The aim is to find which of 8 crystals of space group Cm has a band gap of 1.746 eV, within 0.090 eV. The band gap is calculated for one candidate at a time with PBEsol in Quantum ESPRESSO.

Values of formation energy from earlier calculations are collected for all candidates in the following table.

| candidate | formation energy (eV/atom) |
|---|---|
| Al2Se2S | -0.873 |
| Ga5InSb3As3 | -0.161 |
| Y3ScSi6N8O6 | -2.184 |
| Mg6Cd2SeS7 | -1.198 |
| Mg10TeSe8S | -1.183 |
| Hf5Se3S | -1.081 |
| MnCr2CoB2 | -0.413 |
| Nb4AsP3 | -1.007 |

Earlier results for crystals of space group Cm show that those with a higher formation energy mostly have a smaller band gap. This was used to guide the choice of the next candidate. Hf5Se3S is calculated first, with a result of 0.000 eV. Since the value is too low, the next candidate is Y3ScSi6N8O6, with a lower formation energy of -2.184 eV/atom. Its result is 2.600 eV. Since the value is too high, the next candidate is Mg6Cd2SeS7, with a higher formation energy of -1.198 eV/atom. Its result is 2.209 eV. Too high, so a crystal with a higher formation energy is tried: Mg10TeSe8S, at -1.183 eV/atom, which gives 1.789 eV. This is within the tolerance, and the search ended after four runs with this crystal.